The 9 crystals of space group C222_1 are searched for a density of 5.14 g/cm³, within 0.10 g/cm³, by calculating one candidate at a time with SevenNet-0+D3(BJ) in SevenNet 0.13.0.

The mean atomic mass of each candidate is already known:

<table>
<tr><th>candidate</th><th>mean atomic mass (u)</th></tr>
<tr><td>TiO2</td><td>26.62</td></tr>
<tr><td>AlGa2Sb3</td><td>88.62</td></tr>
<tr><td>SiGeO4</td><td>27.45</td></tr>
<tr><td>SiO2</td><td>20.03</td></tr>
<tr><td>MgZn2S3</td><td>41.87</td></tr>
<tr><td>Li2AlGaO4</td><td>21.82</td></tr>
<tr><td>Li2HgGeO4</td><td>43.89</td></tr>
<tr><td>SiCO4</td><td>17.35</td></tr>
<tr><td>SnSiO4</td><td>35.13</td></tr>
</table>

Earlier results for crystals of space group C222_1 show that a higher mean atomic mass mostly goes with a higher density. This guides the choice among the candidates.

First candidate: MgZn2S3, giving 3.40 g/cm³. Too low, hence a higher mean atomic mass. AlGa2Sb3, at 88.62 u, gives 5.08 g/cm³. The value falls inside the tolerance, so the search stops with this crystal.